We want the pressure that brings the lattice parameter a of In3BrO4 (P4/mmm) to 3.80 Å. A deviation of up to 0.01 Å is accepted. The runs use SevenNet-l3i5, in SevenNet 0.13.0. We can only run the calculations at 0, 4, 8 and 16 GPa.

Run one, at 0 GPa, returns 3.88 Å. The result so far is too high. Physics gives a guide here: pressure usually shortens the lattice parameters. Following it, we choose 4 GPa and obtain 3.84 Å. A linear estimate from the last two points puts the target near 8.0 GPa. We run at 8 GPa, the closest setting on offer, and get 3.80 Å. The target is met, so the search finishes.